The aim here is a lattice parameter c of 6.057 Å for Cr3MoO8 (Cmmm), to within 0.001 Å, by adjusting the pressure. Each trial is a calculation with SevenNet-0 in SevenNet 0.13.0. The calculations can only be carried out at a fixed set of settings, namely 0, 1.5, 3 and 6 GPa.

The first run, at 0 GPa, gives 6.063 Å. The value so far is too high. Since pressure usually shortens the lattice parameters, the next setting to try is 3 GPa, on the side this points to. It gives 6.052 Å.

Following a straight line through the latest two runs leads to roughly 1.6 GPa. At 1.5 GPa, the closest setting, the value is 6.057 Å. This result is within the tolerance, which brings the search to an end.